Finding the biaxial strain in the (001) plane that gives SiGeO4 (Cmmm) a chosen density

This section looks for the biaxial strain in the (001) plane that gives SiGeO4 (Cmmm) a density of 5.436 g/cm³, allowing a tolerance of 0.010 g/cm³. The calculations were carried out with LDA in SIESTA 5.4.2. Because the available runs cover just -1, 0, +1 and +2 %, the question can only be answered to the resolution of these settings.

I started at 0 %, which gives 5.353 g/cm³. It is known that stretching a crystal usually lowers its density. As the result up to this point was too low, this pointed towards -1 %, which gave 5.430 g/cm³. This is within the tolerance, so the search ended here.